This memo tracks a search over 14 crystals of space group P-3m1. Target density: 3.4 g/cm³, within 0.2 g/cm³. Runs use PET-OMat-S in UPET, one crystal at a time. The search starts from the known mean atomic mass of each crystal, listed here.

\begin{tabular}{lr}
\hline
candidate & mean atomic mass (u) \\
\hline
CoAgSn2 & 101 \\
La2MgIn9 & 111 \\
TiCrN2 & 32 \\
Sn2PbS3 & 90 \\
HfAlN2 & 58 \\
Al6Co3Ni2Ag & 47 \\
GaAuSe2 & 106 \\
Al2GaAs3 & 58 \\
B2PN & 17 \\
Sr3Zr2NbO9 & 45 \\
ZrTa5C6 & 89 \\
BaGa2H2 & 56 \\
SrZn2Si2 & 55 \\
AgPtSn2 & 135 \\
\hline
\end{tabular}

Guide for the choice: among crystals of space group P-3m1, a higher mean atomic mass has mostly come with a higher density in earlier results.

Start: Al6Co3Ni2Ag, with a density of 6.2 g/cm³. The result is above target. We move to a lower mean atomic mass and pick B2PN (17 u). Result: 3.5 g/cm³. This crystal fits the target 3.4 g/cm³. The search ends here, after two runs.